# Strain along [0001] under uniaxial stress as a means of setting the density of states near the Fermi level of LuCrFeO4 (R3m)

Using VASP at the PBE level, we search for the strain along [0001] under uniaxial stress at which the density of states near the Fermi level of LuCrFeO4 (R3m) equals 0.648 states/eV per atom within 0.004 states/eV per atom. The set of settings at which runs were possible comprises 0, +1.2, +2.4 and +3.6 % and no others.

A first calculation is made at 0 %, giving 0.595 states/eV per atom. A result that is too low at the outermost setting leaves only one direction open. The subsequent run therefore used +2.4 %, for which the value was 0.645 states/eV per atom. With this result inside the tolerance, the search is complete after two runs in total.